## Finding a target effective electron mass among crystals of three elements

This search goes through 9 crystals of three elements, calculating the effective electron mass of each in turn with PBE in VASP, until one reaches 0.51 mₑ within 0.02 mₑ.

Listed below is the band gap for each candidate, taken from earlier calculations.

| candidate | band gap (eV) |
|---|---|
| Zn7HgSe8 (Pm) | 0.64 |
| ScGa3O6 (P-3m1) | 2.15 |
| Sr3Hf2O7 (I4/mmm) | 3.67 |
| MgPb2F6 (P-3m1) | 4.57 |
| MgZnSe2 (Cmmm) | 1.76 |
| SrBrF (P4/nmm) | 4.99 |
| ScInF6 (P-3m1) | 3.74 |
| TlPbBr3 (Pnma) | 2.72 |
| SiCO4 (P2_1) | 5.82 |

Earlier results for crystals of three elements show that those with a larger band gap mostly have a larger effective electron mass. This guides the choice.

Starting with ScInF6 gives 0.61 mₑ. Since the result exceeds the target, Sr3Hf2O7 follows, with a smaller band gap of 3.67 eV, and yields 0.51 mₑ. This crystal is the one sought, matching 0.51 mₑ. The search ends after two runs.